Films that contain oxygen: selection by electron affinity

Question: which of 11 films that contain oxygen has an electron affinity of 2.95 eV, within 0.20 eV? The electron affinity is calculated with HSE06@PBE in GPAW 26.7.0, one candidate at a time. The geometries come from a prior relaxation with r2SCAN. From earlier calculations, the candidates have the following band gaps:

| candidate | crystal structure | film | band gap (eV) |
|---|---|---|---|
| KBrO3(11-20) | R3m | 5.9 Å | 6.06 |
| ZrO2(001) | P2_1/c | 7.8 Å | 5.77 |
| Nb2O5(110) | C2/m | 7.3 Å | 4.59 |
| MgTaNbO6(100) | P-42_1m | 7.1 Å | 4.83 |
| SiGeO4(100) | Cmmm | 15.2 Å | 4.82 |
| KAlMo2O8(10-10) | P-3m1 | 4.9 Å | 2.01 |
| Zn2SnO4(010) | Pbam | 4.9 Å | 3.42 |
| Cs2O(11-20) | R-3m | 6.2 Å | 2.04 |
| MgZnO2(11-20) | P3m1 | 6.5 Å | 4.00 |
| TaRhO4(110) | I4_1md | 4.7 Å | 2.71 |
| HfSiO4(010) | Cmmm | 9.8 Å | 3.06 |

Guide: among films that contain oxygen, earlier results link a larger band gap with a smaller electron affinity in most cases.

The search starts with SiGeO4(100), which gives 4.53 eV. Too high, so next a crystal with a larger band gap: KBrO3(11-20), at 6.06 eV. It gives 1.64 eV. Drawing a straight line through the last two results gives a band gap of about 5.50 eV. The closest remaining crystal is ZrO2(001), at 5.77 eV, with 2.58 eV. The result is below the target. A smaller band gap is needed, so MgTaNbO6(100) (4.83 eV) comes next and gives 4.28 eV. After four runs, the search ends without a match. The results so far and the rule that guided the search put the wanted band gap between 4.83 eV and 5.77 eV, but no untried candidate falls in that range. The closest result was that of ZrO2(001), at 2.58 eV.